Finding the share of Ba replaced by Pb that gives BaTiO3 (R3m) a chosen mean nearest-neighbour distance

The question is which share of Ba replaced by Pb brings the mean nearest-neighbour distance of BaTiO3 (R3m) to 2.055 Å, within 0.002 Å. Calculations with revPBE in SIESTA 5.4.2 answer it. The set of possible settings is limited to 0, 33.3, 66.7 and 100 %.

At 100 %, the first result is 2.011 Å.

The first setting lay at the edge of the range. The resulting value was too low. The search could only continue in one direction. It continued with 66.7 %. The value there is 2.027 Å.

Fitting a straight line to the last two points puts the target at about 8 %. The run at 0 %, the nearest option, gives 2.056 Å.

This matches the target within the tolerance. The search ends here.